**Finding the pressure that gives Ta2SO4 (C2/m) the wanted volume per atom**

So here's the problem: for Ta2SO4 (C2/m), what pressure gives a volume per atom of 19.689 Å³, to within 0.060 Å³? We'll work it out with PBEsol calculations in SIESTA 5.4.2. Runs exist for 0, 1.5, 3 and 6 GPa. Those are the only settings we can pick from.

Starting at 0 GPa, the result is 20.860 Å³. The current value is too high. It is known that pressure lowers the volume per atom. Following that, the next setting is 1.5 GPa, with a result of 20.587 Å³. Using a straight line through the two latest runs, we'd expect the target at about 6.4 GPa. We run the nearest setting, 6 GPa, and get 19.727 Å³. So the result falls within the tolerance, and the search is finished after three runs.